This study seeks the share of P replaced by As that brings the mean nearest-neighbour distance of GaIn3P4 (Amm2) to 2.4948 Å, within 0.0040 Å, by means of MACE-MPA-0+D3(BJ) calculations with MACE 0.3.16. Calculations could be carried out only at 0, 25, 50, 75 and 100 %.

An initial calculation at 25 % yields 2.4818 Å.

Because the value is too low and one run alone does not reveal which way to proceed, a second calculation at 50 % is carried out. It returns 2.5039 Å.

Although 25 % and 50 % are neighbouring settings whose results enclose the target of 2.4948 Å, both remain outside the tolerance. The search therefore ends without a match. The closest result, 2.5039 Å, belongs to 50 %, and interpolation suggests that the target would be reached at about 40 %.